Finding the biaxial strain in the (0001) plane that gives Cd2TeSe (R3m) a set mean nearest-neighbour distance

VASP 6.6.1 calculations with PBEsol guide the search. The target is a mean nearest-neighbour distance of 2.6896 Å for Cd2TeSe (R3m), within 0.0010 Å. We vary the biaxial strain in the (0001) plane. We can run the calculation only at 0, +1, +2 and +3 %.

The first run, at 0 %, gives 2.6811 Å. Our current result is too low. Because stretching a crystal usually moves its atoms apart, we choose +2 % next. That run gives 2.6982 Å. We draw a straight line through the last two results. It hits the target near +1.0 %. We run at +1 %, the closest setting, and get 2.6896 Å. This is close enough. We end the search here.

Read the table from top to bottom to follow the runs as they happened.

\begin{tabular}{lr}
\hline
strain (\%) & mean nearest-neighbour distance (Å) \\
\hline
0 & 2.6811 \\
2 & 2.6982 \\
1 & 2.6896 \\
\hline
\end{tabular}